At which pressure does the lattice parameter a of TiNbMo2N4 (Cm) come to 10.2789 Å, to within 0.0020 Å? This question is addressed through PBEsol calculations carried out in VASP 6.6.1. It should be noted that results can be obtained only at 0, 1.5, 3 and 4.5 GPa.

The initial run was made at 4.5 GPa and produced 10.2504 Å. The value obtained so far is too low. Since pressure usually shortens the lattice parameters, the next run was made at 3 GPa, which gives 10.2655 Å. On a straight-line estimate through the last two results, the target lies at about 1.7 GPa. The next run was therefore made at 1.5 GPa, the nearest possible setting, and gave 10.2795 Å. This value agrees with the target of 10.2789 Å within the tolerance, and the search ends here.

The table below gives the complete record of runs, arranged in the order in which they were made.

<table>
<tr><th>pressure (GPa)</th><th>a (Å)</th></tr>
<tr><td>4.5</td><td>10.2504</td></tr>
<tr><td>3</td><td>10.2655</td></tr>
<tr><td>1.5</td><td>10.2795</td></tr>
</table>